The search covers 11 crystals that contain hafnium, looking for a minimum direct gap of 1.001 eV within 0.200 eV, and each candidate is calculated individually with LDA in GPAW 26.7.0.

Here are the values of volume per atom for the candidates, all from earlier calculations:

| candidate | structure | volume per atom (Å³) |
|---|---|---|
| Hf2SiGeO8 | C2/m | 10.34 |
| HfS3 | P2_1/m | 19.17 |
| Ba2HfTiO6 | Fm-3m | 13.13 |
| HfSeS | P2_1/m | 22.09 |
| HfAlAu | half-Heusler | 19.61 |
| Hf3TiO8 | I-42m | 10.45 |
| ZrHfSn2S8 | P3m1 | 21.46 |
| Sc4ZrHfSi2O14 | Cm | 12.53 |
| HfSeS | P-3m1 | 22.04 |
| ZrHfO4 | Cmmm | 12.23 |
| MgHf2ZnO6 | R3 | 11.06 |

In earlier results for crystals that contain hafnium, those with a larger volume per atom have mostly had a smaller minimum direct gap, and this guides the choice here.

The search begins with HfAlAu, for which the minimum direct gap is 0.661 eV.

As the result lies below the target, the search continues with HfS3, where the volume per atom is smaller at 19.17 Å³, and obtains 0.907 eV.

This is the crystal we were looking for, so the search stops here.